Here is the question. At which biaxial strain in the (100) plane does the density of TaP (I4_1md) reach 11.11 g/cm³, within 0.04 g/cm³? We answer it with MACE-MPA-0 calculations in MACE 0.3.16. Nothing between the listed points is computed. The available settings are -3, -1.5, 0, +1.5 and +3 %.

Start with 0 %. The value comes out at 11.35 g/cm³.

Right now we are too high. From physics, stretching a crystal usually lowers its density. So the next run should use +1.5 %. That run gives 11.13 g/cm³. That is close enough to the target. The search took two runs.